Crystals of space group P-6m2 screened for a given volume per atom

Among 12 crystals of space group P-6m2, one with a volume per atom of 24.0 Å³ ± 0.5 Å³ is to be found. PBE+D3(BJ) calculations in GPAW are made for one candidate at a time. Already available for all candidates is the mean atomic mass, as listed below.

| candidate | mean atomic mass (u) |
|---|---|
| ScNbSb2Cl2 | 75 |
| MoSeS | 69 |
| NbMoS4 | 53 |
| IrWO4 | 73 |
| TaSbP2I2 | 103 |
| VWSe2S2 | 76 |
| AlPN2 | 21 |
| ScNbP2Cl2 | 45 |
| NbBiSe4 | 103 |
| ScNbAs2Cl2 | 60 |
| HfWS4 | 82 |
| VInP2Br2 | 65 |

Earlier results for crystals of space group P-6m2 show that those with a higher mean atomic mass mostly have a larger volume per atom. This was used to guide the choice of candidates.

First, MoSeS is tried, giving 18.4 Å³. The result is below the target. NbBiSe4, whose mean atomic mass is higher (103 u), is calculated next, and 23.9 Å³ is obtained. Since the result lies within the tolerance of the target, the search among the crystals is ended here, after two runs.